## Target volume per atom: a search among crystals of space group I-4m2

We are looking among 8 crystals of space group I-4m2 for one with a volume per atom of 26.6 Å³, give or take 0.5 Å³. Candidates are calculated one by one with PBEsol in VASP.

The table gives the mean atomic mass of each candidate, which is known in advance.

```
candidate  mean atomic mass (u)
BeS                        20.5
GaP                        50.3
HgTe                      164.1
GaAs                       72.3
InAs                       94.9
ZrH                        46.1
GaSb                       95.7
BAs                        42.9
```

Among crystals of space group I-4m2, those with a higher mean atomic mass mostly have a larger volume per atom as well, judging by earlier results. That shapes which candidate we try.

The first candidate is BeS, and its volume per atom comes out at 14.2 Å³.

Since the value is too low, we try GaSb, which has a higher mean atomic mass of 95.7 u. Result: 22.9 Å³.

Below target, so on to HgTe, where the mean atomic mass is higher (164.1 u). It gives 26.7 Å³.

That matches the target of 26.6 Å³, and the search ends with this crystal.